For Sr2TiO4 (I4/mmm), the aim is to find the biaxial strain in the (001) plane at which the volume per atom comes to 14.235 Å³ within 0.010 Å³. Calculations with CHGNet 0.3.0, carried out in the chgnet package, settle the matter. The calculations, however, can be carried out only at the settings 0, +0.5, +1 and +1.5 %, and the answer must therefore be sought among these values.

Starting at 0 %, one obtains 13.976 Å³. It is known that stretching a crystal usually gives it more volume. With the current value too low, this fixes the side on which the search must continue, and the run with +1 % returned 14.141 Å³. On a linear estimate based on the last two runs the target lies at roughly +1.57 %. Of the settings available, +1.5 % comes closest, and there the result is 14.228 Å³. This meets the target 14.235 Å³ within the tolerance, which concludes the search after three runs.